The aim here is to find the share of As replaced by Sb that gives ZnSiAs2 (I-42d) a lattice parameter c of 11.61 Å within 0.05 Å. All calculations were done with PBEsol in the unnamed code. Only 0, 25, 50, 75 and 100 % can be used as settings.

The first run, at 100 %, gives 11.90 Å.

First run: an extreme setting, and the value is too high. There is nothing further out in that direction, so the search moves the other way. 50 % gives 11.43 Å.

Drawing a straight line through the two most recent results puts the target at roughly 69 %. The nearest setting I can use is 75 %. It gives 11.64 Å.

This falls within the tolerance, which ends the search after three runs.

For reference, all of these runs are collected in the following table in the order I made them.

| share replaced (%) | c (Å) |
|---|---|
| 100 | 11.90 |
| 50 | 11.43 |
| 75 | 11.64 |